**Searching among crystals that contain cadmium for a target band gap**

The task is to find, among 10 crystals that contain cadmium, one whose band gap is 1.431 eV to within 0.060 eV. Each candidate is calculated in turn with PBEsol in the unnamed code. For each candidate, the mean nearest-neighbour distance is known from previous calculations. We list these values first.

| candidate | structure | mean nearest-neighbour distance (Å) |
|---|---|---|
| Cd3SeS2 | Imm2 | 2.539 |
| Cd4SeS3 | R-3m | 2.717 |
| MgCdTe2 | P-3m1 | 2.980 |
| Cd5PbS6 | C2/m | 2.661 |
| Cd2SiGeAsP3 | P1 | 2.348 |
| SrCd2Sb2 | P-3m1 | 2.958 |
| Ce2CdSnO6 | R3 | 2.252 |
| Zn2CdS3 | P6_3mc | 2.350 |
| Ta2Zn3CdN6 | C2 | 1.993 |
| MgZn2Cd3Te6 | P31m | 2.704 |

We can use what is known about crystals that contain cadmium. In earlier results, those with a larger mean nearest-neighbour distance mostly had a smaller band gap, and we choose the next candidate accordingly. Our first calculation is for SrCd2Sb2, with a result of 0.000 eV. That is too low, so we turn to a crystal with a smaller mean nearest-neighbour distance: Cd2SiGeAsP3, with 2.348 Å. It gives 1.030 eV. A straight line through the last two results puts the target at a mean nearest-neighbour distance of about 2.111 Å. Of the candidates left, Ta2Zn3CdN6 comes nearest, with 1.993 Å, and it gives 1.445 eV. This crystal meets the target of 1.431 eV within the tolerance, so it is the one we were looking for. The search took three runs.